# Data on BaTi2PbO6 (Pmm2): biaxial strain in the (100) plane and the resulting minimum direct gap

The minimum direct gap of BaTi2PbO6 (Pmm2) is to be brought to 3.95 eV, within 0.01 eV, by adjusting the biaxial strain in the (100) plane. Each setting is calculated with HSE06 using VASP. Each structure had first been relaxed with PBE. Calculations are available only at the following settings: -3, -1.5, 0, +1.5 and +3 %.

The search begins at -1.5 %, which gives 4.01 eV. Too high so far. To find out which way to move, a second run is made at -3 %, and it yields 3.95 eV. That is close enough to 3.95 eV, and no further runs are made. In total two runs were needed.